One candidate at a time, the bulk modulus of 10 crystals of space group R3m is calculated with PBEsol in Quantum ESPRESSO until one comes to 240.15 GPa, within 8.00 GPa.

The table lists the volume per atom of every candidate, taken from earlier calculations.

```
candidate   volume per atom (Å³)
ScZnInO4                  12.512
AlGaB2N4                   8.357
ZnAlAsS                   21.066
ScAl2GaN4                  9.290
ZnAlSbS                   24.177
LiCoSeO                   12.346
ZnS                       19.186
ZnAlPS                    19.784
Tl3BiSe3                  29.426
NbCu3Te3Se                24.351
```

Among crystals of space group R3m, a larger volume per atom mostly goes with a lower bulk modulus, according to earlier results. The search uses this.

For ZnAlAsS, the first candidate, the bulk modulus comes out as 72.81 GPa.

Since the value is below the target, a candidate with a smaller volume per atom follows: AlGaB2N4, at 8.357 Å³. Result: 250.86 GPa.

Linear estimate: volume per atom about 9.121 Å³. Nearest remaining candidate: ScAl2GaN4, at 9.290 Å³. Result: 239.30 GPa.

This is the crystal sought, and the search ends.